**Exercise: setting the volume per atom of AlCu (C2/m) by changing the biaxial strain in the (100) plane**

At which biaxial strain in the (100) plane does the volume per atom of AlCu (C2/m) reach 13.61 Å³, within 0.02 Å³? We answer this with EAM calculations in LAMMPS. In this exercise, calculations are limited to -2.4, -1.2, 0 and +1.2 %.

At 0 %, the first calculation gives 13.44 Å³. We move to +1.2 %, since the value so far is too low and stretching a crystal usually gives it more volume. This run gives 13.60 Å³. That is close enough to the target of 13.61 Å³, and we stop after two runs.